### Setting the lattice parameter c of ZnHgS2 (R3m) through the pressure

Which pressure brings the lattice parameter c of ZnHgS2 (R3m) to 19.7082 Å within 0.0200 Å? PBE runs in VASP decide it. Choice of setting is restricted to 0, 2, 4 and 6 GPa.

At 0 GPa the result is 19.9880 Å.
So far the value is too high. It is known that pressure usually shortens the lattice parameters, so the next run uses 4 GPa and gives 19.6957 Å.
This lies within tolerance. No further runs are needed.
An interpolation between runs puts exactly 19.7082 Å at about 3.83 GPa.